The aim is to find which of 12 crystals that contain yttrium has a density of states near the Fermi level of 0.236 states/eV per atom, within 0.050 states/eV per atom. The density of states near the Fermi level is calculated for one candidate at a time, with PBE in VASP 6.6.1.

The mean nearest-neighbour distance of each candidate is known from earlier calculations. The following table lists these values.

```
candidate	structure	mean nearest-neighbour distance (Å)
YNiCu	Imma	2.721
BaYO3	Imma	2.332
CaY	CsCl type	3.595
YFe2B2	I4/mmm	2.190
YIrC2	Amm2	1.878
YAlAu	half-Heusler	2.860
YFe2Sb2	I4/mmm	2.754
YTiO3	P6_3/mmc	2.057
YZn4Au	P6/mmm	2.702
Y2AlCo2As	P4mm	2.589
LaYRu4Sb4	C2/m	2.746
BaYFeCuO5	P4mm	2.085
```

Earlier results for crystals that contain yttrium point to a relation between mean nearest-neighbour distance and density of states near the Fermi level. A larger mean nearest-neighbour distance mostly comes with a higher density of states near the Fermi level. The search is guided by this relation.

1. The search starts with CaY, which gives 1.674 states/eV per atom.
2. Since the result is too high, YFe2B2 is chosen next for its smaller mean nearest-neighbour distance of 2.190 Å. It yields 0.730 states/eV per atom.
3. Since the result lies above the target, a crystal with a smaller mean nearest-neighbour distance is taken next: YTiO3, at 2.057 Å, which gives 0.518 states/eV per atom.
4. A straight line through the last two points indicates a mean nearest-neighbour distance of about 1.880 Å, and YIrC2, whose mean nearest-neighbour distance of 1.878 Å is the nearest among the rest, returns 0.241 states/eV per atom.

This crystal is therefore the one that was sought.